Calculations with HSE06 in the unnamed plane-wave code search 9 crystals that contain indium for a band gap of 3.431 eV, within 0.100 eV. One candidate is calculated at a time. All structures were first relaxed with PBE. The values were then calculated on these structures. Each candidate's mean atomic mass is known beforehand, as listed below.

| candidate | structure | mean atomic mass (u) |
|---|---|---|
| Ga2InSbAs2 | P3m1 | 87.64 |
| ScAl2InO6 | P2_1/c | 30.97 |
| ScInTeS2 | Imm2 | 70.30 |
| ScZn4InO7 | P6_3/mmc | 41.02 |
| CaInAs | P-62m | 76.61 |
| Zn2In2CdO6 | R3m | 51.71 |
| Zn4GaInO7 | P6_3/mmc | 42.93 |
| In2AsP | P-4m2 | 83.88 |
| ZnAlInO4 | R3m | 38.74 |

Among crystals that contain indium, a higher mean atomic mass mostly goes with a smaller band gap, according to earlier results. The search made use of this.

The first candidate is ScZn4InO7. Its band gap is 2.850 eV. This lies below the target. A lower mean atomic mass is needed. ScAl2InO6 has 30.97 u and gives 3.474 eV. This crystal is therefore the one sought.